### Finding the shear strain between [110] and [001] that gives SiC (zinc blende) a target mean nearest-neighbour distance

To find the shear strain between [110] and [001] at which SiC (zinc blende) has a mean nearest-neighbour distance of 1.8349 Å (within 0.0009 Å), I ran a series of Tersoff calculations in LAMMPS. Calculations can only be run at the following settings: 0, +1.5, +3 and +4.5 %.

At +3 %, the calculation gives 1.8393 Å.

Too high, but with only one run the direction is unknown. A run at +4.5 % gave 1.8344 Å.

This meets the target within the tolerance. The search is complete after two runs.

An interpolation between the runs places 1.8349 Å itself near +4.35 %.